### Finding a crystal with a wanted maximum zone-centre phonon frequency without LO shift among crystals that contain manganese

A maximum zone-centre phonon frequency without LO shift of 884.7 cm⁻¹, within 20.0 cm⁻¹, is wanted from one of 13 crystals that contain manganese. Calculations with PBEsol in VASP 6.6.1 test the candidates one after another. The table below shows the volume per atom of each candidate, as found in earlier calculations.

```
candidate,structure,volume per atom (Å³)
Mn2NiPt,P4/mmm,13.1
MnCoNiPd,Pmm2,12.2
MnFeNi6,P4/mmm,10.7
MnSiSb2,P3m1,26.5
MnSiO3,R-3,9.4
Mn3AlC,Pm-3m,10.6
MnCo,CsCl type,11.1
MnAuSb,half-Heusler,21.2
MnNi6Pt,Fm-3m,11.3
MnB2,P6/mmm,7.3
Ba2MnWO6,Fm-3m,13.6
MnRu2Si,Heusler,12.5
KMnAgS2,I-4m2,21.8
```

Among crystals that contain manganese, those with a larger volume per atom mostly have a lower maximum zone-centre phonon frequency without LO shift, according to earlier results. The search follows this.

We start with Ba2MnWO6, which gives 755.2 cm⁻¹.

Since the value is too low, the next candidate has a smaller volume per atom. That is MnFeNi6, with 10.7 Å³. Its result is 293.9 cm⁻¹.

The rule of thumb failed for MnFeNi6. Its result is further from the target, so volume per atom is not the whole story. The search continues. Since the value is too low, the next candidate has a smaller volume per atom. That is MnB2, with 7.3 Å³. Its result is 890.2 cm⁻¹.

So this crystal is the one. The search took three runs.